Which biaxial strain in the (0001) plane gives SiO2 (P3_221) the wanted band gap

PBE calculations in GPAW 26.7.0 are used to find at which biaxial strain in the (0001) plane the band gap of SiO2 (P3_221) equals 5.82 eV, within 0.01 eV. Structures used here come from an earlier relaxation with PBEsol. The accessible settings are limited to -0.5, 0, +0.5 and +1 %, and no intermediate values can be run.

A first run at 0 % yields 5.87 eV.

Since the value is too high and a single run gives no direction, a second run follows at +0.5 %, giving 5.84 eV.

A straight line through the last two runs reaches the target at about +0.83 %. The nearest available setting is +1 %, which gives 5.81 eV.

Here the result falls within the tolerance, which concludes the search.